Among 11 crystals that contain phosphorus, one with an effective electron mass of 0.31 mₑ to within 0.02 mₑ was sought. Candidates were calculated one at a time with PBEsol in VASP 6.6.1. Each candidate's minimum direct gap has been obtained in earlier calculations. The values are summarised in the following table.

| candidate | minimum direct gap (eV) |
|---|---|
| LiGePO4 (I-4) | 3.009 |
| Al4InSb4P (I-4) | 1.296 |
| Al4SbAs2P (I-42m) | 1.076 |
| Ga5AsP3N (Imm2) | 0.461 |
| CdP2 (Pna2_1) | 1.678 |
| YPO4 (P6_222) | 5.540 |
| Ga2BAsP2 (I-4m2) | 0.376 |
| AlGa4InP6 (Cm) | 1.238 |
| Al6Sb3AsP2 (Pmm2) | 0.769 |
| In4CdP4S (R3m) | 0.460 |
| Li14P2N6O3 (P-3) | 3.958 |

The choice of candidates was guided by earlier results for crystals that contain phosphorus, in which those with a larger minimum direct gap mostly show a larger effective electron mass.

To begin, Ga5AsP3N is taken, giving an effective electron mass of 0.07 mₑ. Below target. Next is Al6Sb3AsP2, chosen for its larger minimum direct gap (0.769 eV), with the result 0.25 mₑ. Since the value falls short, a candidate with a larger minimum direct gap comes next. That is Al4SbAs2P (1.076 eV), which gives 0.22 mₑ. This step, to Al4SbAs2P, took the result away from the target despite the rule of thumb, and the minimum direct gap is therefore not all that matters. Since the value is below the target, the next choice is AlGa4InP6, whose minimum direct gap is larger at 1.238 eV. The result is 0.22 mₑ. Since the value falls short, a candidate with a larger minimum direct gap comes next. That is Al4InSb4P (1.296 eV), which gives 0.31 mₑ. This matches 0.31 mₑ within the tolerance, and the search ends with this crystal.